At which biaxial strain in the (001) plane does the in-plane stress of Ba2SrTi3O9 (Cmmm) reach -6.4 GPa, within 0.6 GPa? This is answered with SevenNet-l3i5 calculations in SevenNet. The available settings are limited to -2, -1, +1 and +2 %.

The search begins at +1 %, with a result of 2.9 GPa. The last result was too high. Given that more stretching needs more tensile stress, -2 % is chosen next. It yields -6.7 GPa.

The target was -6.4 GPa. This result is within tolerance, and the search stops here. By interpolation, the value -6.4 GPa is reached at about -1.91 %.